### Tuning the lattice parameter b of YSc3Al2N6 (Cm) by changing the share of N replaced by C

For YSc3Al2N6 (Cm), we looked for the share of N replaced by C at which the lattice parameter b was 3.500 Å, give or take 0.004 Å. We ran r2SCAN in VASP at one setting after another. We could only run calculations at 0, 5.56, 8.33 and 16.67 %, so we limited the search to these settings.

We began with a run at 5.56 %, which gave 3.487 Å. Too low. One run did not tell us the direction, so we made a second one at 8.33 % and got 3.499 Å. That was close enough, and the search ended here.